At which pressure does the lattice parameter c of SiC (wurtzite) reach 5.037 Å, within 0.006 Å? optB88-vdW calculations in SIESTA answer this. Only 0, 5, 10 and 15 GPa are available as settings for the runs.

At 5 GPa, the first result is 5.076 Å. The value so far is too high. Since pressure usually shortens the lattice parameters, the next setting is 15 GPa, which gives 5.002 Å. A straight line through the last two runs reaches the target near 10.3 GPa. The nearest available setting is 10 GPa, which gives 5.038 Å. The result is close enough to 5.037 Å, and the search ends here.